Using PBE in VASP, we seek the strain along [110] under uniaxial stress for which the minimum direct gap of Ge3N4 (Fd-3m) comes to 1.890 eV, allowing a tolerance of 0.010 eV. Because the runs could be performed only at -1, 0, +1 and +2 %, the search for the wanted value is restricted to these settings.

We begin at 0 %, which yields 1.852 eV.

This is too low, and a single run does not show which way to go, so a second run is made at -1 %. It gives 1.884 eV.

This lies within the tolerance, so the search ends here.